Finding a crystal with a wanted effective hole mass among crystals that contain oxygen

The question here is which of 10 crystals that contain oxygen has an effective hole mass of 0.178 mₑ, within 0.030 mₑ. The effective hole mass is calculated one candidate at a time with PBE in GPAW. A separate method, LDA, was used to relax the crystal structures before these calculations were made.

The following table shows the minimum direct gap of the candidates, which is known from earlier calculations.

```
candidate  structure  minimum direct gap (eV)
Mg2ZnCdO4       P3m1                     0.99
KLaO2           R-3m                     3.77
Mg3ZnO4         P3m1                     2.19
NaLaO2          R-3m                     4.54
Li2MoSnO6        R-3                     2.75
ZrGeO4          Cmmm                     1.51
RbLaO2          R-3m                     3.37
Si2CO6            C2                     6.70
RbKSn2O3        R-3m                     0.91
Li2TaNbO6     P4/mmm                     2.16
```

For crystals that contain oxygen, previous calculations suggest that a larger minimum direct gap usually goes together with a larger effective hole mass. The search made use of this trend.

Starting with Mg2ZnCdO4, the effective hole mass comes out as 1.108 mₑ. The result lies above the target, so RbKSn2O3 is tried next, as its minimum direct gap is smaller (0.91 eV). It gives 0.170 mₑ. With this value inside the tolerance, this crystal is the one that was looked for.